## Searching crystals that contain indium for a given elastic constant C11

Which of 11 crystals that contain indium has an elastic constant C11 of 298.2 GPa, to within 9.0 GPa? The elastic constant C11 is calculated with PBEsol in the unnamed code, one candidate at a time. Each candidate has a known formation energy from earlier calculations. They are as follows.

| candidate | formation energy (eV/atom) |
|---|---|
| Ga5InSb6 (P3m1) | −0.09 |
| NaIn (Fd-3m) | −0.16 |
| Sc2GaIn2N5 (R-3m) | −0.75 |
| In2CuAu (P-3m1) | −0.12 |
| Al3Ga2InP6 (P3m1) | −0.44 |
| Y3ScGa4In4N12 (P3m1) | −0.56 |
| AlGa2In2N5 (I-4m2) | −0.47 |
| InCuAg2 (I-4m2) | 0.01 |
| GaIn6Sb7 (R3m) | −0.07 |
| Ga2InP3 (I-4m2) | −0.32 |
| In5SbAs3P (R3m) | −0.15 |

For crystals that contain indium, earlier results link a higher formation energy with a lower elastic constant C11 in most cases. That trend steers the choice of candidate.

1. Ga2InP3 is calculated first and gives 144.4 GPa.
2. Too low. The next candidate should have a lower formation energy, so Y3ScGa4In4N12 (−0.56 eV/atom) is tried. It gives 300.8 GPa.

That result meets the target of 298.2 GPa, and the search stops after two runs.